The aim was to find, among 10 crystals of space group P-6m2 that contain sulfur, one whose elastic constant C11 is 169 GPa to within 6 GPa. I used PET-OMAD-S in UPET 0.3.1 and calculated one candidate at a time. The following table shows, for every candidate, the volume per atom known from earlier calculations.

<table>
<tr><th>candidate</th><th>volume per atom (Å³)</th></tr>
<tr><td>Nb4Se3S</td><td>16.730</td></tr>
<tr><td>Nb4PC2S</td><td>13.371</td></tr>
<tr><td>Nb4SeS3</td><td>15.716</td></tr>
<tr><td>AuBiS2</td><td>27.130</td></tr>
<tr><td>Al4P2S3</td><td>18.552</td></tr>
<tr><td>Cs2GeCS</td><td>25.456</td></tr>
<tr><td>HfTi7S8</td><td>14.641</td></tr>
<tr><td>Al4SbPS3</td><td>20.384</td></tr>
<tr><td>Al4As2S3</td><td>19.531</td></tr>
<tr><td>Al4AsPS3</td><td>19.115</td></tr>
</table>

For crystals of space group P-6m2 that contain sulfur, earlier results indicate that a larger volume per atom mostly goes with a smaller value of elastic constant C11, and I chose the candidates with this in mind.

The first candidate is Cs2GeCS, and its elastic constant C11 comes out as 80 GPa. Too low, so I looked for a smaller volume per atom and took Al4As2S3 (19.531 Å³). The result is 150 GPa. The linear estimate from the last two results is a volume per atom of about 17.923 Å³. Among the remaining crystals, Al4P2S3 with 18.552 Å³ is nearest, and its result is 166 GPa. This crystal meets the target of 169 GPa, and I ended the search here.